# The share of S replaced by Te required for a chosen volume per atom in Pb2SeS (Cm)

For Pb2SeS (Cm), which share of S replaced by Te brings the volume per atom to 30.671 Å³, within 0.200 Å³? Each trial is an r2SCAN calculation in VASP 6.6.1. The available settings are 0, 33.3, 66.7 and 100 %. There are no runs at any other setting.

We start at 100 %. That gives 33.392 Å³. Too high at an extreme setting means the search can only move one way. The next run uses 66.7 % and returns 32.199 Å³. On a straight line through the last two results, the target sits at about 24 %. At 33.3 %, the nearest setting, we get 30.552 Å³. This lies within the tolerance of the target, and the search is done.